**Tuning the band gap of KInP2S7 (C2) by adjusting the pressure**

We set out to find which pressure gives KInP2S7 (C2) a band gap of 3.61 eV, within 0.01 eV, by calculating with G0W0@r2SCAN in VASP. Before any of these values were calculated, the structures were relaxed using r2SCAN. Any answer has to come from a short list, since runs are available at 0, 0.5, 1 and 2 GPa and nowhere in between.

Starting at 1 GPa, we obtain 3.68 eV. That is too high, and a single run does not show which way to go, so a second is made at 2 GPa. It gives 3.62 eV. The result is within the tolerance, so the search finishes after two runs.